This entry records a search for the strain along [11-20] under uniaxial stress that brings the volume per atom of TiCrC2 (R-3m) to 9.041 Å³, with a tolerance of 0.007 Å³. Each run uses MACE-MPA-0 in MACE. Runs can be carried out at 0, +1, +2 and +3 %, and nowhere in between.

The search begins at 0 %, which gives 8.907 Å³.

At this stage the result is too low. It is known that stretching a crystal usually gives it more volume, so the search moved to +2 %, which gave 8.996 Å³.

A straight line through the last two runs reaches the target at about +3.0 %. The nearest available setting is +3 %, which gives 9.042 Å³.

This meets the target within the tolerance, so the search is complete after three runs.